# Identifying crystals that contain tungsten with a target formation energy

Which of 15 crystals that contain tungsten has a formation energy of −0.07 eV/atom, within 0.01 eV/atom? To answer this, the formation energy is calculated candidate by candidate at the MACE-MPA-0 level using MACE 0.3.16.

Earlier calculations provide the volume per atom for every candidate, as summarised in the following table.

| candidate | volume per atom (Å³) |
|---|---|
| TaW2Si5Ge (Cm) | 14.06 |
| Nb3WC4 (Pm-3m) | 11.16 |
| Co2W (P6_3/mmc) | 12.02 |
| PtW3 (Pm-3n) | 15.51 |
| WMoSi2Ge2 (P4/mmm) | 14.54 |
| CoW3 (Cu3Au type) | 14.65 |
| NbW4 (I4/mmm) | 16.44 |
| Nb7W (Im-3m) | 17.91 |
| Hf3W2MoN6 (P3) | 11.52 |
| CrW2CN2 (Imm2) | 9.63 |
| TaWGe4 (Cmmm) | 15.90 |
| VWGe4 (P4/mmm) | 15.15 |
| Ta2Co9W (R3m) | 11.99 |
| TaWC2 (P4/mmm) | 10.80 |
| ZrW4C5 (P-6m2) | 10.77 |

Among crystals that contain tungsten, previous calculations show that a larger volume per atom generally accompanies a higher formation energy. The selection is informed by this correlation. The search starts with Ta2Co9W, yielding −0.18 eV/atom. As this falls short of the target, a crystal with a larger volume per atom is chosen next: TaW2Si5Ge, with 14.06 Å³, which gives −0.30 eV/atom. The result for TaW2Si5Ge moved away from the target, contrary to the rule of thumb, indicating that the volume per atom alone does not determine the outcome. The search therefore continues. With the value too low, a larger volume per atom is sought, and NbW4 (16.44 Å³) is selected. It returns −0.05 eV/atom. A linear estimate based on the two latest results gives a volume per atom of about 16.25 Å³. The closest remaining crystal, TaWGe4 (15.90 Å³), yields −0.07 eV/atom. As this matches the target within the tolerance, the crystal sought has been found and the search terminates.